The aim was to find which of 12 crystals of space group Pm-3m had a heat capacity at 300 K of 23.34 J/(K·mol of atoms), within 0.10 J/(K·mol of atoms). The heat capacity at 300 K was calculated for one candidate at a time with PBEsol in VASP. The volume per atom of each candidate was known from earlier calculations and is listed below.

<table>
<tr><th>candidate</th><th>volume per atom (Å³)</th></tr>
<tr><td>Li8Te3S</td><td>20.4</td></tr>
<tr><td>LuTi3H8</td><td>7.7</td></tr>
<tr><td>BaSr3S4</td><td>28.1</td></tr>
<tr><td>Na8SeS3</td><td>23.5</td></tr>
<tr><td>NiIr3Si8</td><td>14.7</td></tr>
<tr><td>K8SeS3</td><td>33.9</td></tr>
<tr><td>Y4PS3</td><td>20.7</td></tr>
<tr><td>YSc3Sb4</td><td>25.6</td></tr>
<tr><td>Rb4ICl3</td><td>39.2</td></tr>
<tr><td>Li8SeS3</td><td>15.7</td></tr>
<tr><td>Ni3PtSi8</td><td>13.8</td></tr>
<tr><td>SrCa3F8</td><td>14.0</td></tr>
</table>

Earlier results for crystals of space group Pm-3m showed that those with a larger volume per atom mostly had a higher heat capacity at 300 K. This trend guided the choice of candidates.

The search began with LuTi3H8, which gave 9.78 J/(K·mol of atoms).

The result lay below the target. The next candidate, Rb4ICl3, had a larger volume per atom (39.2 Å³) and gave 26.57 J/(K·mol of atoms).

A straight line through the last two results put the target at a volume per atom of about 33.1 Å³. Of the remaining candidates, K8SeS3 came nearest (33.9 Å³) and gave 24.98 J/(K·mol of atoms).

The last two results, joined by a straight line, pointed to a volume per atom of about 28.4 Å³. Among the remaining crystals, BaSr3S4 was closest at 28.1 Å³, giving 24.20 J/(K·mol of atoms).

Linear estimate of the volume per atom at the target: about 21.7 Å³. Nearest remaining candidate: Y4PS3 (20.7 Å³). Result: 23.39 J/(K·mol of atoms).

This crystal met the target, so the search stopped here.